### Searching among crystals with the wurtzite structure for a target lattice parameter a

The task is to find, among 13 crystals with the wurtzite structure, a crystal whose lattice parameter a is 3.3010 Å to within 0.0700 Å. Candidates are computed one by one with TPSS in VASP 6.6.1. The table below gives the known mean atomic mass of each candidate.

| candidate | mean atomic mass (u) |
|---|---|
| InP | 72.9 |
| InN | 64.4 |
| SiGe | 50.4 |
| CdS | 72.2 |
| AlSb | 74.4 |
| CdSe | 95.7 |
| InAs | 94.9 |
| ZnO | 40.7 |
| TaN | 97.5 |
| BN | 12.4 |
| MoN | 55.0 |
| SiC | 20.0 |
| BeO | 12.5 |

We choose with a rule drawn from earlier results for crystals with the wurtzite structure: a higher mean atomic mass mostly means a larger lattice parameter a.

The search begins with InN, which gives 3.5796 Å.

The value exceeds the target, so we turn to a crystal with a lower mean atomic mass. For SiGe, at 50.4 u, the result is 3.9379 Å.

Contrary to the rule of thumb, SiGe takes us further from the target. The mean atomic mass is clearly not the only factor, and the search goes on. To bring the value down, we pick BeO, whose mean atomic mass of 12.5 u is lower. This yields 2.7075 Å.

A linear estimate based on the last two results suggests a mean atomic mass of about 30.8 u. We therefore calculate ZnO, whose mean atomic mass of 40.7 u is the nearest remaining, and find 3.2717 Å.

Since the result lies within the tolerance, this is the crystal sought and no further candidates need checking.